The lattice parameter b of ReSnTe2Se2 (Pm) as a function of pressure

The target is a lattice parameter b of 3.4822 Å for ReSnTe2Se2 (Pm), within 0.0060 Å. We calculate with rev-vdW-DF2 in VASP 6.6.1 to locate the pressure that gives it. Runs are available at 0, 1.5, 3 and 4.5 GPa and at no other setting.

We start at 0 GPa and obtain 3.4960 Å.

It is known that pressure usually shortens the lattice parameters. As the present result is too high, the search continues with 1.5 GPa and finds 3.4646 Å.

Between 0 GPa and 1.5 GPa, two adjacent settings, the result passes through 3.4822 Å. Neither setting comes within the tolerance, and the search ends here. 0 GPa lies closest with 3.4960 Å. A straight line through both results meets the target at about 0.7 GPa.